**Locating a target ionisation energy for Ge (diamond) by scanning the thickness of a hydrogen-capped film with (111) faces**

This work finds, by LDA calculations with CP2K, the thickness of a hydrogen-capped film with (111) faces for which the ionisation energy of Ge (diamond) equals 4.038 eV to within 0.010 eV. The accessible settings are limited to 6.6, 9.8, 13.1 and 16.4 Å.

A first calculation at 13.1 Å returns 3.950 eV.

The value falls short of the target. Since a single run gives no direction, we try 9.8 Å next, obtaining 4.034 eV.

This value is within the tolerance, and the search stops here after two runs.